I look for a volume per atom of 14.3 Å³, within 0.7 Å³, among 11 crystals with the rock-salt structure. The calculations are done with PET-MAD-S 1.6 in UPET, one crystal at a time.

Each candidate comes with a known mean atomic mass, given in this table.

```
candidate,mean atomic mass (u)
MoP,63.46
BAs,42.87
ScAs,59.94
BaO,76.66
YSe,83.94
LuN,94.49
ScSe,61.96
LaSe,108.94
SrSe,83.30
InTe,121.21
VP,40.96
```

Earlier results tell me that, for crystals with the rock-salt structure, the volume per atom mostly follows the mean atomic mass. This guides which candidate I try next.

1. Starting with InTe, I get 30.3 Å³.
2. Since the value lies above the target, I choose a crystal with a lower mean atomic mass. This is MoP (63.46 u), which gives 15.2 Å³.
3. From a linear estimate based on the last two results, the target should lie near a mean atomic mass of 60.02 u. The closest remaining candidate is ScAs (59.94 u). It gives 20.6 Å³.
4. This goes against the rule of thumb: ScAs takes me further from the target. So the mean atomic mass is not the whole story, and I keep going. Since the value lies above the target, I choose a crystal with a lower mean atomic mass. This is VP (40.96 u), which gives 14.0 Å³.

That is within the tolerance, so this is the crystal I was looking for.